### Adjustment of pressure toward a set density for Cu (fcc)

At which pressure does the density of Cu (fcc) come to 9.407 g/cm³, within 0.020 g/cm³? This was answered with PET-OMAD-S calculations in UPET 0.3.1. Runs were possible only at 0, 1.5, 3, 4.5 and 6 GPa.

The search started at 3 GPa, which gave 9.502 g/cm³.

It is known that pressure raises the density. Because the current value was too high, 1.5 GPa was chosen next. It gave 9.413 g/cm³. This was close enough to 9.407 g/cm³ to end the search. In total it took two runs.